Searching among crystals that contain oxygen for a prescribed band gap

This section follows a search among 14 crystals that contain oxygen for a band gap of 3.234 eV, within 0.200 eV, in which the candidates are calculated one at a time with r2SCAN+rVV10 in VASP. The formation energy of each candidate is already known from earlier calculations and is listed in the following table.

```
candidate          formation energy (eV/atom)
ZnCuO2 (P4mm)                         −0.9282
BiO2 (fluorite)                       −1.0720
ZnO (P4_2/mnm)                        −1.6535
PdIClO8 (R3)                          −0.0107
MgScNO (P4/mmm)                       −2.6064
MgO (rock salt)                       −3.0926
CaSnO3 (R-3)                          −2.6159
SrPb3O4 (I4mm)                        −1.6674
NaYSn2O6 (P4/mmm)                     −2.3648
WMoO4 (P-6m2)                         −2.0915
CdCuO2 (P4/nmm)                       −0.6822
Sn6O (P-31c)                          −0.0919
PbO (zinc blende)                     −0.9971
Ba2ZnWO6 (Fm-3m)                      −2.7872
```

Earlier results for crystals that contain oxygen show that those with a higher formation energy mostly have a smaller band gap. This guides the choice among the candidates. For the first candidate, PbO, the band gap is found to be 0.530 eV. The value is below the target, and the next candidate is therefore MgScNO, whose formation energy of −2.6064 eV/atom is lower. Its result is 1.255 eV. Being too low, this points towards a lower formation energy. The candidate MgO, with a formation energy of −3.0926 eV/atom, gives 5.745 eV. The last two results, read as a straight line, place the target at a formation energy of about −2.8207 eV/atom. This points to Ba2ZnWO6, the nearest of the remaining candidates at −2.7872 eV/atom, which gives 3.257 eV. With this value inside the tolerance, the crystal in question has been found.